We want the biaxial strain in the (010) plane at which Si3Ge3N8 (C2) has a mean nearest-neighbour distance of 1.774 Å. A deviation of up to 0.001 Å is acceptable. The calculations use PBEsol in Quantum ESPRESSO. Runs are available only at -2, -1, 0, +1 and +2 %.

The search starts at -1 %, which gives 1.759 Å. At this point the value is too low. A known fact helps here: stretching a crystal usually moves its atoms apart. It points the search toward 0 %. The value for 0 % is 1.764 Å. A linear estimate from the last two runs points to about +2.0 %. The closest setting we can use is +2 %. The result there is 1.774 Å. This falls within the tolerance. No further runs are needed.